# Finding the pressure that gives Hg2TeSe (R3m) a chosen lattice parameter a

This section finds the pressure at which Hg2TeSe (R3m) has a lattice parameter a of 4.397 Å, within 0.008 Å. The runs use PBEsol in VASP. Values can be obtained at 0, 1.5, 3 and 6 GPa, but not in between.

A first run is made at 6 GPa. The result is 4.330 Å. So far the value is too low. It is known that pressure usually shortens the lattice parameters. The search therefore moves to 1.5 GPa, which gives 4.434 Å. A linear estimate from the last two runs puts the target near 3.1 GPa. The closest available setting is 3 GPa, which gives 4.395 Å. This meets the target of 4.397 Å within the tolerance. The search is complete.

Every run described so far appears in the table below, in the order in which it was done.

```
pressure (GPa)  a (Å)
6               4.330
1.5             4.434
3               4.395
```